Let me now determine at which biaxial strain in the (0001) plane the strain normal to the plane of PtWS4 (P-6m2) equals 1.046 % to within 0.100 %. I calculate it with PBE+D3(BJ), running GPAW 26.7.0. Keep in mind that the only settings I am able to compute are -2, -1, +1 and +2 %.

To start, I take +1 % and get −0.694 %. The value so far is too low. Since a crystal that is stretched in a plane usually gets thinner across it, I move to −2 %, which gives 1.323 %. One result at −2 % and one at +1 % enclose the target. The run at −1 %, between the two, gives 0.668 %. I cannot reach 1.046 % with the settings available. The neighbours −2 % and −1 % bracket it without either being within the tolerance. My best choice is −2 %, with 1.323 %, and a straight line between the two results suggests about −1.6 %.